I searched for the strain along [010] under uniaxial stress at which the maximum zone-centre phonon frequency without LO shift of AlGa2N3 (Cmc2_1) comes to 705.03 cm⁻¹, with a tolerance of 1.00 cm⁻¹, running PBEsol in VASP. The only settings I can do runs at are 0, +1.2, +2.4 and +3.6 %.

I started at +3.6 % and got 684.95 cm⁻¹.
A run at one limit of the range gave a value that is too low. The search can only move inward from there. Next comes +1.2 %, with a result of 698.34 cm⁻¹.
A linear estimate from the last two runs gives roughly 0.0 %, so the next run was at 0 %, the closest I can do, with 704.34 cm⁻¹.
That is within the tolerance, so I stopped there.

Here are all the runs I just described, in the order I made them:

| strain (%) | max. phonon at Γ, no LO shift (cm⁻¹) |
|---|---|
| 3.6 | 684.95 |
| 1.2 | 698.34 |
| 0 | 704.34 |